We search 8 crystals of space group P3m1 for one with a band gap of 1.067 eV, within 0.040 eV. Each candidate is calculated separately with PBE+D3 in Quantum ESPRESSO 7.5. For each candidate, the formation energy is known from earlier calculations:

```
candidate  formation energy (eV/atom)
Ga2SbAs                        -0.215
Al2SbAs                        -0.278
Zn2SbI                         -0.220
Zn2AsI                         -0.341
MgZnCdTe3                      -0.543
AlGaInSb3                      -0.132
AlGaInP3                       -0.420
MgZnCdS3                       -1.013
```

For crystals of space group P3m1, those with a higher formation energy mostly have a smaller band gap. We use this to choose the next candidate. We start with AlGaInSb3, which gives 0.000 eV. Below target. MgZnCdTe3 has a lower formation energy, -0.543 eV/atom, and gives 1.065 eV. That is the crystal we were after. The search ends.